I sought the biaxial strain in the (0001) plane at which the band gap of MgZnSe2 (P3m1) comes to 2.27 eV with a tolerance of 0.01 eV, running r2SCAN calculations in GPAW 26.7.0 at several settings. Before these calculations, I relaxed the structures with a different method, PBEsol. The available data are limited to the settings -1.6, -0.8, 0, +0.8 and +1.6 %.

The first run, at +0.8 %, gives 2.24 eV. Being below the target, this result calls for a second run to establish the direction. At -0.8 % I obtain 2.31 eV. A linear estimate from the last two results places the target near +0.11 %. I therefore ran at 0 %, the closest setting available, which gives 2.27 eV. At 0 % the result, 2.27 eV, meets the target. The search is therefore complete after three runs.